Solving for pressure: the volume per atom of NbC (rock salt)

For NbC (rock salt), we search for the pressure at which the volume per atom equals 11.05 Å³ within 0.01 Å³. All runs use r2SCAN in the unnamed plane-wave code. Runs are possible at 0, 1.5, 3 and 6 GPa, and at no other setting.

A first run at 0 GPa returns 11.25 Å³.
The current result is too high. We use the fact that pressure lowers the volume per atom and choose 3 GPa as the next setting. This run gives 11.15 Å³.
A straight line through the last two runs reaches the target at about 6.0 GPa. The nearest available setting, 6 GPa, gives 11.05 Å³.
We accept this result, since it falls within the tolerance around the target 11.05 Å³. The search ends after three runs.